**Screening crystals that contain molybdenum by mean nearest-neighbour distance**

The task: find, among 14 crystals that contain molybdenum, a crystal whose mean nearest-neighbour distance equals 2.505 Å to within 0.020 Å. rVV10 calculations in VASP handle one candidate at a time. The table below lists the known mean atomic mass of each candidate.

| candidate | structure | mean atomic mass (u) |
|---|---|---|
| TiMoSe2S2 | P3m1 | 61 |
| VMoI6 | P-31m | 114 |
| Nb3MoS8 | Imm2 | 53 |
| WMo2Te2Se2S2 | P3m1 | 95 |
| ReMo3TeS7 | P3m1 | 69 |
| TiMoTe4 | P-6m2 | 109 |
| VMoCl6 | P-31m | 45 |
| MoSe2 | P6_3/mmc | 85 |
| VMoS4 | C2/m | 46 |
| NbVMo2S8 | P-6m2 | 49 |
| VMoBr6 | P-31m | 78 |
| CuIrWMo | Pmm2 | 134 |
| WMoTeS3 | P2_1/m | 84 |
| MoS2 | P6_3/mmc | 53 |

For crystals that contain molybdenum, earlier results link a higher mean atomic mass mostly to a larger mean nearest-neighbour distance. We pick candidates with this in mind. First we compute NbVMo2S8 and find a mean nearest-neighbour distance of 2.440 Å. Too low, so we turn to a higher mean atomic mass and pick TiMoSe2S2 (61 u). The result is 2.492 Å. This meets the target 2.505 Å, so this crystal is the one we look for. The search ends after two runs.